The task was to find, by calculation with rSCAN in GPAW, the pressure at which InN (zinc blende) has a density of 7.112 g/cm³ within 0.030 g/cm³. I should say that runs are possible at 0, 5, 10 and 15 GPa and at nothing in between.

The first run was at 10 GPa, with a result of 7.338 g/cm³.

Up to now the value is too high. It is known that pressure raises the density. Following that, the search moves on to 5 GPa, where the result is 7.129 g/cm³. This result is close enough to 7.112 g/cm³, so no further runs are needed. The search took two runs in total.